Our aim is an effective hole mass of 0.998 mₑ for YAlO3 (Pnma), within 0.007 mₑ. The setting to vary is the strain along [001] under uniaxial stress, and each run is a PBEsol calculation in VASP. Runs can be done at -2, -1, 0, +1 and +2 %, but not at any setting in between or beyond.

We start at 0 % and get 0.985 mₑ. The value is below the target, but one run alone cannot tell us which way to move. A second run at -2 % gives 1.224 mₑ.

The runs at -2 % and 0 % fall on either side of the target. A run at -1 %, in between, gives 1.003 mₑ. That meets the target of 0.998 mₑ. The search is complete after three runs.